Among 12 crystals of space group Cm that contain phosphorus, one is sought whose bulk modulus lies within 5.0 GPa of 55.3 GPa. The bulk modulus is obtained candidate by candidate from PBE calculations in the unnamed code. The following table gives, for each candidate, the volume per atom as found in earlier calculations.

```
candidate,volume per atom (Å³)
Al2AsP,22.14
Al6Sb3As2P,26.22
Al3In3Bi3As2P,30.75
Ga4SbAs2P,24.46
K4Na2Al2AsP3,26.33
Al4As2PN,18.92
Ga2AsP,22.22
TaNb2P3,15.97
AlGaIn2AsP3,24.13
TaNb3As2P2,16.82
In6SbAs3P2,29.55
Al4In2As5P,24.81
```

The choice is guided by earlier results for crystals of space group Cm that contain phosphorus, in which a larger volume per atom is mostly accompanied by a lower bulk modulus. TaNb3As2P2 is taken first. Its bulk modulus is 176.9 GPa. With the result above the target, K4Na2Al2AsP3 follows, having a volume per atom of 26.33 Å³, which is larger. Its result is 23.5 GPa. A linear estimate from the last two results places the target near a volume per atom of 24.36 Å³. The closest remaining candidate is Ga4SbAs2P, at 24.46 Å³, which yields 58.4 GPa. Ga4SbAs2P meets the target with 58.4 GPa, after three runs.